# Finding the biaxial strain in the (10-10) plane that gives BN (wurtzite) a target maximum zone-centre phonon frequency without LO shift

At what biaxial strain in the (10-10) plane does the maximum zone-centre phonon frequency without LO shift of BN (wurtzite) reach 1147 cm⁻¹, within 2 cm⁻¹? We answer this with PBEsol calculations in VASP. We can carry out calculations at -3, -2, -1 and 0 %, and at no other settings.

We started at 0 %, which gives 1116 cm⁻¹. The opening run used the end setting and fell short. Only one side of the range is left to try, so the next run uses −2 %, giving 1147 cm⁻¹. That is within the tolerance of the target, so the search stops here.